Adjusting biaxial strain in the (001) plane to reach a chosen Fermi velocity in Al2PtRh (P4/mmm)

Target: a Fermi velocity of 4.7 ×10⁵ m/s for Al2PtRh (P4/mmm), within 0.1 ×10⁵ m/s. To get there, the biaxial strain in the (001) plane is changed and each run is calculated in FLEUR with PBE. Structures used here were first relaxed at the PBEsol level. Runs can be done only at -2.25, -1.5, -0.75 and 0 %.

Starting at 0 %, the calculation gives 5.9 ×10⁵ m/s. First run used the outermost setting, and the value was too high. That leaves settings on one side only. Next: −1.5 %, which gives 4.9 ×10⁵ m/s. The step helped but fell short. Next is −2.25 %, with 4.7 ×10⁵ m/s. Close enough to 4.7 ×10⁵ m/s. Stopped after three runs.